Finding the isotropic strain that gives Pt (fcc) its wanted pressure

The aim is to find the isotropic strain at which Pt (fcc) attains a pressure of 45.7 GPa, to within 5.0 GPa. Calculations with r2SCAN in the unnamed plane-wave code provide the answer. We restrict the runs to -5.98, -3.8, -2.79, -2.08, -0.53, +1.23, +1.26, +1.49 and +4.6 %, and no intermediate settings are computed.

A first run at +1.23 % returns -8.9 GPa.

The current result is too low, and compressing the lattice raises the pressure. The next run therefore uses -3.8 % and yields 42.9 GPa.

This meets the target of 45.7 GPa within the tolerance, so no further runs are needed.